The task is to find, among 8 crystals of three elements, a crystal with a band gap of 1.591 eV, within 0.200 eV. We calculate the band gap for one candidate after another, with HSE06 in VASP. Before these calculations, the structures were relaxed with a different method, PBE.

The following table shows the mean atomic mass for all candidates, taken as known.

| candidate | structure | mean atomic mass (u) |
|---|---|---|
| AlPO4 | P2_1 | 20.3 |
| GaAl3As4 | P-43m | 56.3 |
| SiGeO4 | I-4m2 | 27.5 |
| Na2ClF | P4/mmm | 25.1 |
| SrHfO3 | R3m | 62.8 |
| SiGeO4 | Pmma | 27.5 |
| SnPb6S7 | R-3m | 113.3 |
| Ag4I3Cl | Pm-3m | 106.0 |

The choice is guided by what earlier results show for crystals of three elements. Within this group, a higher mean atomic mass mostly comes with a smaller band gap. Our starting candidate is AlPO4. Its band gap turns out to be 7.197 eV. This is too high, so we turn to a crystal with a higher mean atomic mass: Ag4I3Cl, whose mean atomic mass is 106.0 u. It gives 1.531 eV. The result lies within the tolerance, which makes this the crystal sought. No further candidates need to be checked.